## The substitution energy of bismuth-doped crystals and a search for a set value

There are 15 bismuth-doped crystals to choose from. We want one with a substitution energy of 4.132 eV, give or take 0.200 eV. We calculate one candidate at a time with PBEsol in the unnamed plane-wave code.

The table below lists the change in volume per atom of each candidate. These values come from earlier calculations.

| candidate | crystal structure | defect | change in volume (%) |
|---|---|---|---|
| HfNi2Si2 | I4/mmm | Bi-doped, cell of 25 atoms | 4.6 |
| SrCaTi2O6 | I-42m | Bi-doped, cell of 40 atoms | 0.9 |
| TiZnO3 | R3c | Bi-doped, cell of 40 atoms | 3.4 |
| KMgScN2 | P-4m2 | Bi-doped, cell of 40 atoms | 6.1 |
| W2Mo3Si3 | Ibam | Bi-doped, cell of 32 atoms | 3.1 |
| SiS2 | I-42d | Bi-doped, cell of 48 atoms | 2.9 |
| Mg7ZnS8 | Cmmm | Bi-doped, cell of 48 atoms | 2.6 |
| PtTeSe | Cm | Bi-doped, cell of 27 atoms | 1.0 |
| LuSc2F9 | Cmmm | Bi-doped, cell of 24 atoms | 6.1 |
| TaNbN2 | P-6m2 | Bi-doped, cell of 36 atoms | 2.5 |
| Si3GeC2 | Cmc2_1 | Bi-doped, cell of 24 atoms | 2.0 |
| CdTe | P3_121 | Bi-doped, cell of 24 atoms | 0.5 |
| Cu2HgSiTe4 | I-42m | Bi-doped, cell of 32 atoms | 0.4 |
| MgZnO2 | R-3m | Bi-doped, cell of 32 atoms | 6.5 |
| HfTi2VO8 | Cmm2 | Bi-doped, cell of 24 atoms | 10.4 |

For bismuth-doped crystals, earlier results show that the change in volume per atom and the substitution energy mostly rise together. So a larger change in volume per atom points to a higher substitution energy. I chose candidates with this in mind.

Our first candidate is Bi-doped HfNi2Si2, with a calculated substitution energy of 3.372 eV.

This is too low. So we pick a crystal with a larger change in volume per atom: Bi-doped KMgScN2, with 6.1 %. It gives 3.037 eV.

With Bi-doped KMgScN2, we got further from the target. This does not fit the rule of thumb. The change in volume per atom is only part of the story. The search continues. Since the result is too low, we look for a larger change in volume per atom. Bi-doped MgZnO2 has 6.5 %. Its result is 4.127 eV.

It meets the target within the tolerance. The search needed three runs to find this crystal.